Calculations with mBJ in VASP 6.6.1 are used to identify which of 13 crystals of space group R-3 reaches a minimum direct gap of 4.5 eV, within 0.2 eV, by taking the candidates one at a time. It should be kept in mind that the geometries come from a prior relaxation with r2SCAN.

The following table gives the known mean atomic mass of each candidate.

```json
[
  {"candidate": "TiZnO3", "mean atomic mass (u)": 32},
  {"candidate": "TiTeH2O6", "mean atomic mass (u)": 27},
  {"candidate": "LaSn2BiO6", "mean atomic mass (u)": 68},
  {"candidate": "MgTiO3", "mean atomic mass (u)": 24},
  {"candidate": "KBaI3", "mean atomic mass (u)": 111},
  {"candidate": "CaHgC2O6", "mean atomic mass (u)": 36},
  {"candidate": "La2TiPbO6", "mean atomic mass (u)": 63},
  {"candidate": "NbCuO3", "mean atomic mass (u)": 41},
  {"candidate": "Mg6TeSeO12", "mean atomic mass (u)": 27},
  {"candidate": "KAlC2O6", "mean atomic mass (u)": 19},
  {"candidate": "CsAlC2O6", "mean atomic mass (u)": 28},
  {"candidate": "HfTeH2O6", "mean atomic mass (u)": 40},
  {"candidate": "RbAlC2O6", "mean atomic mass (u)": 23}
]
```

In earlier results for crystals of space group R-3, a higher mean atomic mass has mostly been accompanied by a smaller minimum direct gap. We use this trend to decide which of the candidates to examine.

1. Our first calculation is for La2TiPbO6, and it returns a minimum direct gap of 2.8 eV.
2. Since the value lies below the target, we turn to a crystal with a lower mean atomic mass, namely NbCuO3 with 41 u, and obtain 1.0 eV.
3. NbCuO3 brings the value further from the target, contrary to the guide. The mean atomic mass is therefore not all that counts, and the search continues. Because the last value is too low, the next candidate should have a lower mean atomic mass. KAlC2O6, at 19 u, is chosen and yields 7.3 eV.
4. The linear estimate based on the two most recent results is a mean atomic mass of about 29 u. CsAlC2O6 comes closest among the remaining crystals, at 28 u, and gives 7.0 eV.
5. Because the last value is too high, the next candidate should have a higher mean atomic mass. CaHgC2O6, at 36 u, is chosen and yields 4.8 eV.
6. If the last two results are joined by a straight line, the target falls at a mean atomic mass of about 37 u. The nearest candidate still available is HfTeH2O6, at 40 u, with a result of 4.6 eV.

Because this result meets the target of 4.5 eV within the tolerance, this crystal is the one the search was after.